Search over pressure for PtSb2 (Pa-3). Goal: density = 10.82 g/cm³ within 0.01 g/cm³. Runs: PBEsol, the unnamed code. Runs are available only at -2, -1, 0, 0.3, 0.7, 1.5, 3, 5, 7.5 and 10 GPa.

First run at 0 GPa gives 10.79 g/cm³.

Because pressure raises the density, a value that is too low calls for a step toward 5 GPa. Run at 5 GPa: 11.21 g/cm³.

From a linear fit to the last two runs, target near 0.36 GPa. Closest setting 0.3 GPa gives 10.82 g/cm³.

That meets the tolerance. No further runs needed.